Search over pressure for a target maximum zone-centre phonon frequency without LO shift in BaTiO3 (P4mm)

For BaTiO3 (P4mm), the pressure was sought at which the maximum zone-centre phonon frequency without LO shift equals 547 cm⁻¹ to within 3 cm⁻¹, using UPET with PET-OMat-S. Of all conceivable settings, runs are possible only at 0, 2.5, 5 and 7.5 GPa.

An initial calculation at 7.5 GPa resulted in 517 cm⁻¹.

A value that was too low was obtained with the first run, which used an extreme setting. Settings on one side only are left to be tried. 5 GPa was run next and yielded 527 cm⁻¹.

A straight line through the last two runs reaches the target at about 0.0 GPa. The nearest available setting, 0 GPa, gave 576 cm⁻¹.

A linear estimate from the last two results places the target near 3.0 GPa. The closest available setting is 2.5 GPa, which gave 545 cm⁻¹.

This lies within the tolerance, and the search was completed.